**Finding the biaxial strain in the (0001) plane that gives Cd3Hg3SeS5 (P3m1) the wanted density**

The task is to find the biaxial strain in the (0001) plane that brings the density of Cd3Hg3SeS5 (P3m1) to 6.59 g/cm³, within 0.01 g/cm³, using PET-OMAD-S in UPET. The runs available to us cover -3, -2, -1 and 0 %, and nothing in between.

Starting with 0 %, the result is 6.37 g/cm³. So far the result is too low. We know that stretching a crystal usually lowers its density. That points us to -2 %, which comes out at 6.51 g/cm³. A straight line through the last two runs hits the target at about -3.1 %. The nearest available setting is -3 %, and there we get 6.59 g/cm³. Here the result is inside the tolerance, and the search is done after three runs.

Here are all the runs from above, listed in the order they were done.

\begin{tabular}{lr}
\hline
strain (\%) & density (g/cm³) \\
\hline
0 & 6.37 \\
-2 & 6.51 \\
-3 & 6.59 \\
\hline
\end{tabular}